For ZrHfN2 (Pmmn), which biaxial strain in the (001) plane gives a density of 10.508 g/cm³ within 0.020 g/cm³? Calculations with SevenNet-0 in SevenNet answer this. We can run at -2, -1, 0, +1 and +2 % and at no other setting.

First run, at 0 %: 10.305 g/cm³. It is known that stretching a crystal usually lowers its density. The value is too low, so −2 % is the next setting. It gives 10.521 g/cm³. This falls within the tolerance, and the search is done. An exact 10.508 g/cm³ would fall near −1.88 %, interpolated between runs.